At which strain along [11-20] under uniaxial stress does the volume per atom of YSc5In2N8 (R3m) reach 12.477 Å³, within 0.020 Å³? We answer this with PBE calculations in the unnamed plane-wave code. The calculations can be set up for the following settings and no others: 0, +1.5, +3 and +4.5 %.

A first run at +1.5 % returns 12.371 Å³. So far the result is too low. We know that stretching a crystal usually gives it more volume. This points to +4.5 % as the next setting, which gives 12.592 Å³.

From the last two runs, a linear estimate gives roughly +2.9 %. The nearest setting is +3 %, with a result of 12.480 Å³. This meets the target of 12.477 Å³ within the tolerance, and the search stops.